Control of the volume per atom of Ni4Si3Ge (Pm) through the biaxial strain in the (010) plane

Calculations with CP2K at the PBE level were used to find the biaxial strain in the (010) plane for which the volume per atom of Ni4Si3Ge (Pm) lies within 0.020 Å³ of 12.459 Å³. Only a fixed set of settings could be run, namely -3.6, -2.4, -1.2 and 0 %.

The starting point was 0 %, where the value came out as 12.689 Å³. The last result was too high, and because stretching a crystal usually gives it more volume, the following run used -2.4 %. It returned 12.460 Å³. This is within the tolerance, so the search ended there after two runs.